Finding the strain along [100] under uniaxial stress at which NiIrRu2 (Pmm2) has a given density

Find the strain along [100] under uniaxial stress for which the density of NiIrRu2 (Pmm2) equals 14.03 g/cm³, within 0.01 g/cm³. The calculations use PET-OMat-S and run in UPET. Only the following settings can be computed: 0, +0.5, +1 and +1.5 %.

At 0 %, the first calculation gives 14.09 g/cm³. We have a value that is too high. It is known that stretching a crystal usually lowers its density. This points to +1 % as the next setting. That run gives 14.03 g/cm³. This meets the target of 14.03 g/cm³ within the tolerance. The search took two runs.